Suppose we need SiO2 (rutile) with an isotopically pure lattice thermal conductivity at 300 K of 90.4 W/(m K), within 0.5 W/(m K). Which strain along [100] under uniaxial stress achieves this? Calculations with PBEsol in Quantum ESPRESSO will tell. Calculations are available only at the following settings: -3, -2, -1 and 0 %.

To start, we try 0 %, which gives 83.3 W/(m K). Here the first result is too low, and it came from an extreme setting. That leaves settings on one side only. Taking -2 % next, we obtain 90.5 W/(m K). With this result inside the tolerance, the search ends after two runs.